This search covers 12 crystals of space group I-42d. The goal is an effective electron mass of 0.12 mₑ, within 0.01 mₑ. Candidates are calculated one at a time with PBE in VASP.

We start from known values. The table shows the band gap of each candidate, taken from earlier calculations.

| candidate | band gap (eV) |
|---|---|
| MgSiP2 | 1.372 |
| GaCuS2 | 0.687 |
| Si2PbN4 | 0.800 |
| ZnBeO2 | 2.653 |
| AuBS2 | 1.310 |
| Y2CdS4 | 1.810 |
| CdSiAs2 | 0.383 |
| AgBO2 | 1.231 |
| AgBS2 | 2.062 |
| AlCuSe2 | 0.863 |
| ZnBeSe2 | 2.409 |
| LiBS2 | 2.508 |

Among crystals of space group I-42d, a larger band gap mostly goes with a larger effective electron mass. This is known from earlier results. It guides the choice of candidates.

We start with AgBS2. The result is 0.38 mₑ.

We are above the target. Next is Si2PbN4, with a smaller band gap of 0.800 eV. Its result is 0.27 mₑ.

This is too high. So we pick a crystal with a smaller band gap: CdSiAs2, with 0.383 eV. It gives 0.04 mₑ.

By a straight line through the last two results, we need a band gap of about 0.528 eV. GaCuS2 has 0.687 eV, the nearest value left. Its result is 0.12 mₑ.

The value agrees with 0.12 mₑ within the tolerance. So this crystal is the one we wanted.